A maximum zone-centre phonon frequency without LO shift of 555.65 cm⁻¹ is wanted, within 10.00 cm⁻¹. The candidates are 16 crystals that contain oxygen. Each is calculated in turn, with PBE in the unnamed plane-wave code.

Earlier work provides mean nearest-neighbour distance for each candidate, as listed in the following table.

| candidate | structure | mean nearest-neighbour distance (Å) |
|---|---|---|
| ZrGeO4 | P2/c | 1.933 |
| ZrO2 | fluorite | 2.215 |
| La2AlFeO6 | P4/mmm | 2.064 |
| Na3WMo2O6 | C2/m | 2.171 |
| TaAlGe2O6 | P4/mmm | 2.031 |
| TaSO | Cmmm | 2.191 |
| Lu2AlGaO6 | R3 | 1.984 |
| NbO2 | P4_2/mnm | 2.029 |
| Zr3GeO8 | C222 | 1.999 |
| Zr3HfO8 | C222 | 2.079 |
| Zn2GeSnO6 | R3 | 1.971 |
| BaSr2Sn3O9 | P-3m1 | 2.223 |
| LiH2ClO | Cmcm | 1.443 |
| Cd2Sb2O7 | C2/m | 1.980 |
| Lu2Ge2O5 | P-3m1 | 2.280 |
| Sr2HfSnO6 | Fm-3m | 2.232 |

Among crystals that contain oxygen, a larger mean nearest-neighbour distance has mostly been found together with a lower maximum zone-centre phonon frequency without LO shift. The choice of candidates is guided by this. First, TaSO is calculated. The result is 592.19 cm⁻¹. Too high a value is found. Next comes ZrO2, whose mean nearest-neighbour distance is larger, at 2.215 Å. The result is 548.81 cm⁻¹. A value of 548.81 cm⁻¹ is found for ZrO2. This meets 555.65 cm⁻¹. All together, two runs were needed.